The task is to find the pressure that brings the lattice parameter a of FeNiB (Ima2) to 4.10 Å, within 0.01 Å, using PBEsol in VASP. The runs available to us cover 0, 4, 8 and 16 GPa, and nothing in between.

At 0 GPa, the first calculation comes out at 4.19 Å. So far the result is too high. We know that pressure usually shortens the lattice parameters. That points us to 8 GPa, which comes out at 4.14 Å. If the change were linear, the target would be at about 14.4 GPa. Nearest to that is 16 GPa, and the run there gives 4.10 Å. That is within the tolerance, so we stop.